### Exercise: adjusting the share of Ge replaced by Sn to set the formation energy of Ni2Pd4Ge3 (Amm2)

At what share of Ge replaced by Sn does the formation energy of Ni2Pd4Ge3 (Amm2) reach -0.351 eV/atom, to within 0.004 eV/atom? We answer this with calculations using r2SCAN in VASP. The set of available settings is limited to 0, 33.3, 66.7 and 100 %.

The first calculation is made at 33.3 % and gives -0.420 eV/atom. That value is too low, but a single run does not show in which direction to move. A second run at 66.7 % gives -0.352 eV/atom. The target of -0.351 eV/atom is met within the tolerance, and the search ends here.